Determination of the share of Na replaced by Ag at which Na3CuI4 (P-43m) attains a specified formation energy

The share of Na replaced by Ag at which the formation energy of Na3CuI4 (P-43m) reaches -0.537 eV/atom, within 0.050 eV/atom, is sought. It is determined by calculations with r2SCAN in the unnamed plane-wave code. The available settings are restricted to 0, 33.3, 66.7 and 100 %.

The initial run is carried out at 33.3 % and gives -0.920 eV/atom.

This is too low. Since one run does not show which direction to take, a second run is made at 66.7 %, giving -0.654 eV/atom.

The last step went in the right direction but not far enough, so 100 % is tried next. It gives -0.393 eV/atom.

No available setting gives a result within the tolerance. The target of -0.537 eV/atom lies between the results for 66.7 % and 100 %, which are neighbouring settings, but neither result is close enough. The closest is obtained at 66.7 %, with -0.654 eV/atom. A straight line between the two results reaches the target at about 82 %.